The question is at which biaxial strain in the (10-10) plane the mean nearest-neighbour distance of Al3Ga3SbAs5 (P3m1) reaches 2.499 Å, within 0.004 Å. We answer it with PBE calculations in VASP. Only the settings -3, -1.5, 0, +1.5 and +3 % can be used here, so any value in between has to be judged from these runs.

A first calculation at +3 % returns 2.527 Å. The current value is too high, and stretching a crystal usually moves its atoms apart. This points to +1.5 % as the next setting. The run gives 2.520 Å.

A straight line through the last two runs reaches the target at about −3.0 %. The nearest available setting is −3 %, which gives 2.454 Å. From a linear estimate through the last two points, the target should be reached at roughly +0.1 %. Running at the nearest setting, 0 %, gives 2.500 Å. This is acceptably close to the target of 2.499 Å, so the search is complete.